**Determination of the biaxial strain in the (100) plane that yields a prescribed volume per atom in GeSnSb4Te8 (C2/m)**

At which biaxial strain in the (100) plane does the volume per atom of GeSnSb4Te8 (C2/m) come to 30.75 Å³, within 0.02 Å³? This is determined below with MACE-MPA-0 in MACE 0.3.16. The settings considered here are restricted to -2.4, -1.6, -0.8 and 0 %.

The first run, at 0 %, yields 31.23 Å³. It is known that stretching a crystal usually gives it more volume. With the current value too high, the calculation was therefore repeated at −1.6 %, which yielded 30.92 Å³.

A straight line through the last two runs reaches the target at about −2.48 %. The nearest available setting, −2.4 %, gives 30.76 Å³. With this value, the target of 30.75 Å³ is met within the tolerance, so the search was ended after three runs.